At which share of Se replaced by S does the transverse speed of sound of PbSe (rock salt) come to 2.047 km/s, within 0.009 km/s? Calculations with PBEsol in CP2K 2026.2 answer this. At present, the runs are limited to 0, 50, 75 and 100 %.

A first calculation at 0 % yields 1.877 km/s. Starting from an end of the range produced a value that was too low, so all remaining candidates lie on one side. Next in line is 75 %, with a result of 2.000 km/s.

Still short of the target, though in the right direction. Going on to 100 % gives 2.050 km/s. This is within the tolerance, so the search ends here. Interpolated between the runs, 98.5 % is roughly where exactly 2.047 km/s would be reached.